Search over pressure for a target isotopically pure lattice thermal conductivity at 300 K in Al2O3 (R-3c)

For Al2O3 (R-3c) we set out to find the pressure at which its isotopically pure lattice thermal conductivity at 300 K reaches 41.71 W/(m K), within 1.00 W/(m K), by calculation with PBEsol in VASP. Only the settings 0, 5, 10, 15 and 20 GPa were available for runs, and no values between them have been computed.

The first run, at 0 GPa, gave 34.76 W/(m K).

Since the first result was too low and had come from a setting at the edge of the range, every remaining candidate lay on a single side of it. The search moved to 10 GPa, and this run gave 47.69 W/(m K).

Following a straight line through the previous two results, we expected to meet the target at about 5.4 GPa. The closest available setting, 5 GPa, gave 41.15 W/(m K).

This lies within the tolerance, so the search ended here after three runs.

All of the runs described above appear in the next table, listed in the sequence in which they were made.

| pressure (GPa) | lattice thermal conductivity at 300 K, single isotopes (W/(m K)) |
|---|---|
| 0 | 34.76 |
| 10 | 47.69 |
| 5 | 41.15 |